Matching a required mean nearest-neighbour distance within a set of crystals that contain platinum

I ask which of 9 crystals that contain platinum has a mean nearest-neighbour distance of 2.7734 Å, within 0.0090 Å, and calculate the mean nearest-neighbour distance one candidate at a time with PET-OMat-S in UPET 0.3.1. Each candidate's mean atomic mass is known in advance, as listed in the following table.

```json
[
  {"candidate": "Pt4Ru", "structure": "Immm", "mean atomic mass (u)": 176.3},
  {"candidate": "CoPt7", "structure": "Fm-3m", "mean atomic mass (u)": 178.1},
  {"candidate": "Fe2CoPt2Ir3", "structure": "Pmm2", "mean atomic mass (u)": 142.2},
  {"candidate": "ZrTi6PtSi8", "structure": "Pm", "mean atomic mass (u)": 49.9},
  {"candidate": "Al3NiPtRu", "structure": "C2/m", "mean atomic mass (u)": 72.6},
  {"candidate": "NiPtRuSi6", "structure": "P3m1", "mean atomic mass (u)": 58.2},
  {"candidate": "FeCoPt", "structure": "P3m1", "mean atomic mass (u)": 103.3},
  {"candidate": "TiPtSi2", "structure": "Pmn2_1", "mean atomic mass (u)": 74.8},
  {"candidate": "LiPdPt3", "structure": "P2_1/m", "mean atomic mass (u)": 139.7}
]
```

Since earlier results for crystals that contain platinum mostly pair a higher mean atomic mass with a larger mean nearest-neighbour distance, I use the mean atomic mass to pick which candidate to try.

I start with Al3NiPtRu, whose mean nearest-neighbour distance comes out as 2.5690 Å.

The result falls short of the target. I therefore choose LiPdPt3, whose mean atomic mass is higher at 139.7 u, and obtain 2.7130 Å.

Drawing a straight line through the two most recent results, I place the target at a mean atomic mass of about 167.8 u. Among those left, Pt4Ru (176.3 u) lies nearest and gives 2.7337 Å.

Since the value is too low, the next candidate should have a higher mean atomic mass. I take CoPt7 (178.1 u), which yields 2.7784 Å.

This crystal is the one sought, as its value is close enough to 2.7734 Å to meet the tolerance.